Which crystal, of 15 crystals of space group P2_1/c, reaches a mean nearest-neighbour distance of 2.20 Å, within 0.05 Å? Candidates are calculated singly with HSE06+D3 in VASP. The mean atomic mass of each candidate is already known:

```
candidate  mean atomic mass (u)
H2C4SN                    12.02
H3C4O                      8.38
GeS2                      45.58
MgH6C2                     6.04
H3C5                       7.88
H4CN2O                     7.51
H3C4S3N                   14.66
H4C5                       7.12
H3CF                       6.81
C5Cl4                     22.43
SN                        23.03
SiTe2                     94.43
GeSe2                     76.86
P2S3                      31.63
TeH4CN2                   21.46
```

Among crystals of space group P2_1/c, a higher mean atomic mass has mostly gone with a larger mean nearest-neighbour distance in earlier results. The choice follows this trend.

1. First: H2C4SN. Result: 1.26 Å.
2. Since the value is too low, GeSe2 is tried next for its higher mean atomic mass of 76.86 u. It gives 2.36 Å.
3. The result exceeds the target, so a crystal with a lower mean atomic mass follows. GeS2, with 45.58 u, gives 2.21 Å.

A match. Search finished after three runs.